## Crystals of space group Pmc2_1: picking one by its minimum direct gap

Our task is to find, among 12 crystals of space group Pmc2_1, a crystal with a minimum direct gap of 4.894 eV, within 0.100 eV. Each candidate gets its own r2SCAN calculation in VASP. Before these calculations, we relax the crystal structures with a different method, PBEsol. For each candidate, the mean atomic mass is already known. Here it is:

```
candidate   mean atomic mass (u)
InAlN2                      42.5
ScAlN2                      25.0
Al2AsP                      40.0
GaInN2                      53.1
ZnCdSeS                     72.2
GaAlN2                      31.2
Ge2SeS                      64.1
YGaN2                       46.7
ZnCdO2                      52.4
ScGaN2                      35.7
Sn2SeS                      87.1
Mg3ZnSi2O8                  23.0
```

Earlier results for crystals of space group Pmc2_1 show that those with a higher mean atomic mass mostly have a smaller minimum direct gap. We use that to pick which candidate to try.

Our first calculation, for Ge2SeS, gives a minimum direct gap of 1.123 eV. That is too low, so we pick a crystal with a lower mean atomic mass: Mg3ZnSi2O8, at 23.0 u, which gives 4.962 eV. This crystal fits 4.894 eV, and the search ends here after two runs.